**Required volume per atom for a given pressure of KF (rock salt)**

I want to know at what volume per atom the pressure of KF (rock salt) comes to -0.8 GPa, within 0.2 GPa, and I determine this from RPBE calculations run in the unnamed plane-wave code. Only the following settings can be run: 19.109, 20.921, 21.792 and 22.663 Å³.

At 20.921 Å³ the result is 1.0 GPa. Status: the value is too high. From physics, a smaller volume means a higher pressure. I therefore ran 21.792 Å³ next, which returned 0.0 GPa. The straight line through the last two results meets the target at about 22.49 Å³. At 22.663 Å³, the closest setting, the result is -0.8 GPa. This value is acceptable, and I stopped the search.